The aim was to find the biaxial strain in the (0001) plane that brings the strain normal to the plane of AlGaIn5N7 (R3m) to -1.335 %, within a tolerance of 0.100 %, on the basis of MACE-MPA-0 calculations carried out in MACE. Runs can be carried out only at -2.4, -1.2, +1.2 and +2.4 %, with no intermediate settings.

The first run, at -1.2 %, gives 0.709 %. So far the value is too high. It is known that a crystal that is stretched in a plane usually gets thinner across it, and the search therefore continues with +1.2 %, for which we obtain -0.698 %. From a straight line through the last two points, the target should lie at roughly +2.3 %. The run at +2.4 %, the nearest setting available, yields -1.383 %. This agrees with the target of -1.335 % within the tolerance, and the search therefore ends here.